At what biaxial strain in the (110) plane does the volume per atom of W3MoSi7Ge (I4mm) reach 13.77 Å³, within 0.03 Å³? We answer this with SevenNet-0 calculations in SevenNet. Only a fixed set of settings can be run: -3, -1.5, 0, +1.5 and +3 %.

Our first setting is +3 %. It gives 14.21 Å³. The last value was too high. Since stretching a crystal usually gives it more volume, the right move is toward 0 %. The result there is 13.89 Å³. Draw a straight line through the last two results. It hits the target near -1.1 %. We run at -1.5 %, the closest setting we have, and get 13.75 Å³. Good, that is within the tolerance. No more runs are needed.